The minimum direct gap of crystals that contain indium: a search for a target value

Calculations with LDA in SIESTA are used to identify which of 10 crystals that contain indium reaches a minimum direct gap of 0.463 eV, within 0.100 eV, by taking the candidates one at a time. The following table gives the known mean atomic mass of each candidate.

| candidate | structure | mean atomic mass (u) |
|---|---|---|
| Ga3InO6 | R3 | 42.00 |
| In2BP3 | Imm2 | 55.56 |
| Al2InN3 | C2/m | 35.13 |
| In4SeS3 | Pm | 79.30 |
| AlInO3 | R32 | 37.96 |
| AlInCu2O4 | C2/m | 41.61 |
| Al2In3Sb3P2 | Imm2 | 82.57 |
| GaInCdO4 | R3m | 51.56 |
| ScInN2 | R-3m | 46.95 |
| InSe | P6_3/mmc | 96.90 |

Earlier results for crystals that contain indium show that those with a higher mean atomic mass mostly have a smaller minimum direct gap. This trend guides the choice of which candidate to try next. Taking AlInCu2O4 first, we obtain 1.349 eV. Being above the target, the result points toward a higher mean atomic mass, so we calculate In2BP3 (55.56 u) and find 0.491 eV. This crystal is therefore the one the search was looking for.